This search covered 11 crystals of space group R3m and sought a volume per atom of 12.785 Å³, within 0.900 Å³. Each candidate was calculated individually with PBEsol using Quantum ESPRESSO. The previously known mean atomic mass of the candidates is tabulated below.

| candidate | mean atomic mass (u) |
|---|---|
| HgPb3Te3Se | 160 |
| Al3InAs4 | 62 |
| ScAlO3 | 24 |
| B2SbAs | 55 |
| CoCuPt2 | 128 |
| Zn3Cd2S5 | 58 |
| Zn6CdO7 | 44 |
| Mg2Cd3Te5 | 102 |
| KTaS3 | 63 |
| SrHfO3 | 63 |
| Ga8SbAs2P5 | 62 |

Earlier results for crystals of space group R3m showed that those with a higher mean atomic mass mostly had a larger volume per atom. This trend guided the choice of candidates.

The search started with Ga8SbAs2P5 and obtained 21.697 Å³. Since the value exceeded the target, the next candidate was chosen with a lower mean atomic mass. The calculation for Zn6CdO7 (44 u) yielded 12.325 Å³. This crystal was accordingly the one sought, and no further candidates were examined after two runs.